# Locating a target elastic constant C33 among crystals that contain oxygen

Here the task is to find, among 9 crystals that contain oxygen, a crystal with an elastic constant C33 of 102 GPa, within 9 GPa. The elastic constant C33 is calculated in SevenNet 0.13.0 with SevenNet-0, candidate by candidate.

Previous calculations provide the volume per atom for all candidates.

| candidate | structure | volume per atom (Å³) |
|---|---|---|
| Ti4TeO3 | P-6m2 | 12.5 |
| Li4TaNb2BiO12 | R3 | 11.3 |
| GeO2 | rutile | 9.7 |
| ScAlSnPbO6 | R3 | 12.4 |
| Ga2O3 | R-3c | 10.1 |
| ZrTiGe2O6 | R3m | 13.8 |
| Cs2CaV4O12 | P4/mmm | 18.6 |
| Mg2Cu3O5 | I-4m2 | 11.8 |
| MnSiO3 | R-3 | 9.9 |

Earlier results for crystals that contain oxygen show that those with a larger volume per atom mostly have a lower elastic constant C33. This relation guides the choice among the candidates.

For ScAlSnPbO6, the first candidate, the calculated elastic constant C33 is 200 GPa. Too high a result calls for a larger volume per atom. The choice falls on ZrTiGe2O6, whose volume per atom is 13.8 Å³, and it gives 108 GPa. The value matches 102 GPa within the tolerance, so this is the crystal sought.